The aim is to find, among 9 crystals of three elements, a crystal whose formation energy is -0.813 eV/atom to within 0.030 eV/atom. Candidates were calculated one after another using AM05 in SIESTA.

For each candidate, the volume per atom has already been calculated. These values are collected below.

| candidate | volume per atom (Å³) |
|---|---|
| KClO3 (P2_1/m) | 17.89 |
| Ti3Mo3Si5 (Cm) | 14.84 |
| Si2TeS3 (C2) | 25.85 |
| Cd2SbCl (R-3m) | 26.22 |
| GeNi2O4 (I-42m) | 12.61 |
| VPbS2 (P6_3/mmc) | 19.74 |
| Na2SeO4 (Cmcm) | 14.57 |
| Hf5C5O2 (C2/m) | 11.85 |
| Ni2Pt4Si3 (Amm2) | 13.36 |

Earlier results for crystals of three elements show that those with a larger volume per atom mostly have a higher formation energy. This tendency guides the choice of the next candidate. A first calculation on Si2TeS3 yields -0.455 eV/atom. The value lies above the target. VPbS2, whose volume per atom is smaller at 19.74 Å³, is therefore calculated next and gives -0.803 eV/atom. Since the value is within the tolerance, this crystal is identified as the one sought, and no further candidates need to be examined.